### The biaxial strain in the (001) plane at which Mg2Zn3CdO6 (Pmmm) attains a prescribed band gap

We determine the biaxial strain in the (001) plane for which the band gap of Mg2Zn3CdO6 (Pmmm) comes to 0.791 eV, within 0.009 eV, by a sequence of calculations with PBEsol in VASP 6.6.1. At settings other than -1.6, -0.8, 0, +0.8 and +1.6 %, no runs could be done.

The search begins at 0 %, where the result is 0.857 eV. This value is too high. Since a single run does not indicate in which direction to proceed, a second run is made at -1.6 %. It gives 0.900 eV. By a linear estimate based on the last two runs, the target lies at about +2.46 %. The next run is therefore at +1.6 %, with the result 0.727 eV. As the target is enclosed by the runs at 0 % and +1.6 %, the next setting is +0.8 %, between them. It gives 0.795 eV. This lies within the tolerance, and the search ends after four runs.